Pressure as a control on the volume per atom of Ge6O (P-31m)

The target is a volume per atom of 14.3 Å³ for Ge6O (P-31m), within 0.1 Å³. We calculate with PBEsol in VASP to locate the pressure that gives it. Runs are available at 0, 5, 10 and 20 GPa and at no other setting.

A first calculation at 0 GPa gives 17.0 Å³. The value so far is too high. Since pressure lowers the volume per atom, the search moves to 10 GPa, which gives 15.3 Å³. Drawing a straight line through the last two results places the target near 15.9 GPa. We take 20 GPa, the nearest setting we can use, and obtain 14.3 Å³. That meets the target of 14.3 Å³ within the tolerance, and the search stops after three runs.